## Which thickness of a film with (110) faces gives Si2N2O (Cmc2_1) the minimum direct gap we want?

At which thickness of a film with (110) faces does the minimum direct gap of Si2N2O (Cmc2_1) reach 3.957 eV, within 0.009 eV? I answer this with PBEsol calculations in VASP. For this exercise, runs are possible at 4.7, 9.4, 14.1 and 18.8 Å only.

At 14.1 Å, the first result is 3.933 eV.

Too low, but from one point I do not know which way to move. A second run at 18.8 Å gives 3.956 eV. That is close enough to 3.957 eV, and the search ends.